At what thickness of a film with (100) faces does the mean nearest-neighbour distance of ZrAl3 (I4/mmm) come to 2.8240 Å (within 0.0004 Å)? To find out, we ran PET-MAD-S 1.6 calculations in UPET. Only a fixed set of settings is available for runs, namely 4, 6, 8 and 10 Å.

Starting at 10 Å, we get 2.8251 Å. With the first run at one end of the range and its value too high, the remaining choices all lie on one side. Running 6 Å gives 2.8159 Å.

With 6 Å and 10 Å on either side of the target, 8 Å is the natural next step. It gives 2.8241 Å. That lands within the tolerance, so we are done after three runs.